The aim of this search is to find which of 17 crystals of space group R-3m has a mean nearest-neighbour distance of 3.0711 Å, within 0.0400 Å. The mean nearest-neighbour distance is calculated with MACE-MPA-0 in MACE 0.3.16 for one candidate at a time.

The table below lists the candidates together with their mean atomic mass, which is already known.

```
candidate   mean atomic mass (u)
HfNiSi4                       58
GeB4                          23
Zr2HfNbO8                     48
NaCrS2                        35
SrZrN2                        52
KLaTe2                       108
AlTl                         116
CdHg                         156
HfTaSi2                      104
TiTaO4                        49
Nb2V2WC5                      53
CrMoC2                        43
YInN2                         58
Li4AlAgAu2                    70
Ta8C5                        116
AuPt                         196
In2Ni3S2                      67
```

Earlier results for crystals of space group R-3m indicate that a higher mean atomic mass mostly goes together with a larger mean nearest-neighbour distance. The choice of candidates was based on this.

1. As a starting point, CrMoC2 is calculated, giving a mean nearest-neighbour distance of 2.0851 Å.
2. Since the result lies below the target, the next candidate should have a higher mean atomic mass. This is CdHg, with 156 u, and its calculation gives 3.0710 Å.

The result agrees with the target of 3.0711 Å within the tolerance, and the search among the crystals ends here.